The lattice parameter a of Ir (fcc) depends on the share of Ir replaced by Ag. Which share of Ir replaced by Ag gives 4.06 Å, within 0.01 Å? PBE calculations in VASP are used to find out. Runs are available only at 0, 25, 75 and 100 %.

Run 1 at 100 % gives 4.15 Å. The first run sat at an extreme setting and came out too high. That leaves settings on one side only. 25 % is next. It gives 3.93 Å. A straight line through the last two runs reaches the target at about 69 %. The nearest setting available is 75 %. It gives 4.06 Å. This is within the tolerance. The search ends.

The runs above are collected in the following table, oldest first.

```
share replaced (%)  a (Å)
100                  4.15
25                   3.93
75                   4.06
```